### Selecting from crystals that contain cadmium by mean nearest-neighbour distance

From a set of 12 crystals that contain cadmium, a crystal with a mean nearest-neighbour distance of 1.7164 Å, within 0.0400 Å, is to be found. For this, PBE+D3(BJ) calculations in Quantum ESPRESSO 7.5 are carried out on one candidate after another. The candidates are listed below together with their mean atomic mass, which is known in advance.

| candidate | mean atomic mass (u) |
|---|---|
| CdSi2PbO7 (C2) | 44.3 |
| Cd2Br3Cl (Fmm2) | 83.3 |
| Cd2PCl (R3m) | 72.8 |
| MgCdTe2 (P-4m2) | 98.0 |
| Cd2TeSe (P3m1) | 107.8 |
| Cd2TeSe (P-4m2) | 107.8 |
| CdSnBr6 (R3) | 88.8 |
| CdSnO2 (P4mm) | 65.8 |
| MgCdH4O4 (C2/m) | 20.5 |
| Cd2TeS (P3m1) | 96.1 |
| ZnCdSe2 (R3m) | 83.9 |
| CdS (WC type) | 72.2 |

The choice of the next candidate is guided by earlier results for crystals that contain cadmium, in which a higher mean atomic mass is mostly accompanied by a larger mean nearest-neighbour distance.

The search starts with ZnCdSe2, for which the calculation gives 2.4967 Å. Because the result lies above the target, the choice falls on a crystal with a lower mean atomic mass, namely CdSi2PbO7 (44.3 u). The calculated value is 1.7379 Å. This result, 1.7379 Å for CdSi2PbO7, satisfies the target, and the search concludes.